Target: a density of 9.81 g/cm³ for Cu2PdSn (P2_1/m), tolerance 0.01 g/cm³. Variable: biaxial strain in the (001) plane. Calculations: r2SCAN in VASP. Runs are available only at the following settings: -1, -0.5, 0, +0.5 and +1 %.

A first calculation at 0 % returns 9.90 g/cm³. Status: too high. Because stretching a crystal usually lowers its density, the search moves to +0.5 %, which yields 9.86 g/cm³. From a straight line through the two latest results, the target falls at roughly +1.12 %. The closest available setting is +1 %. It yields 9.81 g/cm³. The target of 9.81 g/cm³ is met within tolerance, and the search stops here.